Looking through crystals with the spinel structure that contain selenium for a suitable formation energy

Using MACE 0.3.16 with MACE-MPA-0, the formation energy is calculated for one candidate at a time, to find which of 10 crystals with the spinel structure that contain selenium has a value of −0.3286 eV/atom, within 0.0500 eV/atom.

The mean nearest-neighbour distance of each candidate is already known from earlier calculations and is listed in the table below.

| candidate | mean nearest-neighbour distance (Å) |
|---|---|
| Y2MnSe4 | 2.6711 |
| In2CdSe4 | 2.7209 |
| Y2ZnSe4 | 2.6365 |
| ZnCo2Se4 | 2.4176 |
| Mn2ZnSe4 | 2.5125 |
| ZnFe2Se4 | 2.4189 |
| Zr2CuSe4 | 2.4943 |
| CaY2Se4 | 2.8502 |
| Y2CdSe4 | 2.7661 |
| ZnIn2Se4 | 2.6019 |

Earlier results for crystals with the spinel structure that contain selenium show that those with a larger mean nearest-neighbour distance mostly have a lower value of the formation energy. This was used to guide the choice of candidates. The search starts with Y2CdSe4, which gives −1.5413 eV/atom. Since the result is below the target, a crystal with a smaller mean nearest-neighbour distance is chosen next. This is ZnFe2Se4, whose mean nearest-neighbour distance is 2.4189 Å, and it gives −0.3387 eV/atom. This result is close enough to the target of −0.3286 eV/atom, so the search ends with this crystal after two runs.